For ZrHfSi2O8 (I-4m2) we ask which biaxial strain in the (001) plane gives a band gap of 4.84 eV within 0.02 eV. The answer comes from a series of PBEsol calculations carried out in VASP 6.6.1. Our choice is restricted to -4.5, -3, -1.5 and 0 %, because these are the only settings at which a run can be done.

We start at 0 % and obtain 4.78 eV. The first run used a setting at one end of the range, and its value came out too low. That leaves only settings on one side, so the next run uses -3 %, which gives 4.98 eV. A straight line through the last two runs reaches the target at about -0.9 %. The nearest setting available is -1.5 %, and it gives 4.88 eV. Neither -1.5 % nor 0 % comes within the tolerance, although the target of 4.84 eV lies between their results. The closest is -1.5 %, with 4.88 eV. A straight line between the two results reaches 4.84 eV at about -0.9 %.